Problem: which of the 11 crystals of space group Pmn2_1 has a minimum direct gap of 1.94 eV, to within 0.06 eV? The minimum direct gap is calculated with r2SCAN in GPAW, one candidate at a time. Structural relaxation had been carried out beforehand with PBEsol. Each candidate's mean atomic mass is already available and is listed here.

```
candidate  mean atomic mass (u)
LiGaS2                    35.20
LiGaSeS                   46.92
AlGaO3                    28.94
CdPbTe2                  143.70
LiCuI2                    81.07
AlGaS3                    38.58
LiCuCl2                   35.35
LiCuBr2                   57.57
FeTeSe                    87.47
CdPbSe2                  119.39
AlGaSe3                   66.72
```

Among crystals of space group Pmn2_1, a higher mean atomic mass has mostly gone with a smaller minimum direct gap in earlier results, and we use this to choose.

First, FeTeSe: 0.93 eV. Below target, so the next candidate has a lower mean atomic mass. This is AlGaS3, at 38.58 u, giving 1.99 eV. This is the crystal we were looking for, so the search ends here.